Which of 14 films that contain selenium has an electron affinity of 3.431 eV, within 0.070 eV? The electron affinity is calculated with PBEsol in VASP, one candidate at a time. From earlier calculations we know the band gap of each candidate. These values are collected below.

<table>
<tr><th>candidate</th><th>crystal structure</th><th>film</th><th>band gap (eV)</th></tr>
<tr><td>Zn4Se3S(11-20)</td><td>R3m</td><td>3.9 Å</td><td>2.54</td></tr>
<tr><td>Zn4CdTe2Se3(11-20)</td><td>R3m</td><td>6.2 Å</td><td>1.76</td></tr>
<tr><td>CdCu2GeSe4(100)</td><td>I-42m</td><td>14.3 Å</td><td>0.64</td></tr>
<tr><td>Sn2Pb3Te3Se2(010)</td><td>Imm2</td><td>6.3 Å</td><td>0.67</td></tr>
<tr><td>ScTlSe2(11-20)</td><td>R-3m</td><td>7.8 Å</td><td>1.27</td></tr>
<tr><td>Sn2SeS3(110)</td><td>Imm2</td><td>10.5 Å</td><td>0.65</td></tr>
<tr><td>Sn7Se5S2(110)</td><td>C2/m</td><td>8.1 Å</td><td>0.62</td></tr>
<tr><td>Zn3SeS2(100)</td><td>Imm2</td><td>9.6 Å</td><td>2.18</td></tr>
<tr><td>CdHgTeSe(11-20)</td><td>P3m1</td><td>8.9 Å</td><td>1.00</td></tr>
<tr><td>Ge5Te2Se2S(11-20)</td><td>R3m</td><td>4.0 Å</td><td>0.77</td></tr>
<tr><td>MgBeSe2(11-20)</td><td>P3m1</td><td>5.8 Å</td><td>2.66</td></tr>
<tr><td>Cd2SnTeSe2(11-20)</td><td>P3m1</td><td>4.2 Å</td><td>1.92</td></tr>
<tr><td>Cu2SiSeS2(010)</td><td>Imm2</td><td>5.5 Å</td><td>0.66</td></tr>
<tr><td>CaSe(001)</td><td>rock salt</td><td>11.8 Å</td><td>2.05</td></tr>
</table>

Earlier results for films that contain selenium show that those with a larger band gap mostly have a smaller electron affinity. This guides the choice. We begin with Ge5Te2Se2S(11-20). Its electron affinity comes out as 3.965 eV. Too high. A larger band gap should help, so the next candidate is ScTlSe2(11-20), with a band gap of 1.27 eV. It gives 3.529 eV. Since the value is too high, we choose Zn4CdTe2Se3(11-20), whose band gap is larger, at 1.76 eV. Its result is 3.736 eV. For Zn4CdTe2Se3(11-20), the value went the wrong way, contrary to the rule of thumb. The band gap clearly does not decide everything, and we go on. Since the value is too high, we choose CaSe(001), whose band gap is larger, at 2.05 eV. Its result is 2.749 eV. A straight line through the last two results puts the target at a band gap of about 1.85 eV. Among the remaining candidates, Cd2SnTeSe2(11-20) comes nearest, with 1.92 eV, and gives 3.413 eV. With 3.413 eV, Cd2SnTeSe2(11-20) meets the target. In all, five runs were needed.